The aim is to find the share of Zn replaced by Mg at which Zn2SiGeN4 (P2_1) has a density of 3.83 g/cm³, to within 0.08 g/cm³. Each run uses r2SCAN in VASP. Only the settings 0, 25, 50, 75 and 100 % can be computed.

At 50 %, the starting point, the result is 4.66 g/cm³.

The value is above the target, but the direction of change is not yet known. At 75 %, a second run gives 4.24 g/cm³.

A straight line through the last two runs reaches the target at about 99 %. The nearest available setting is 100 %, which gives 3.83 g/cm³.

At 100 %, with 3.83 g/cm³, the target of 3.83 g/cm³ is met after three runs.